**Searching over the number of layers for a wanted band gap of MgCl2 (CdI2 type)**

For MgCl2 (CdI2 type), we want to find the number of layers at which the band gap comes to 5.414 eV, within 0.040 eV. We answer this with calculations using LDA in GPAW with local orbitals. The crystal structures used here were relaxed beforehand with a different method, rev-vdW-DF2. We cannot choose any setting we like here. The only ones we can run are 1, 2, 3 and 4 layers.

To start, we run the calculation at 1 layer. It gives 6.064 eV. With 2 layers, the next run gives 5.606 eV. We chose this setting because the first run, made at one end of the range, gave a value that was too high, which leaves only the settings on one side. We moved in the right direction, but not far enough. So we go on to 3 layers and get 5.399 eV. That result lies within the tolerance, and we can stop here. The search took three runs.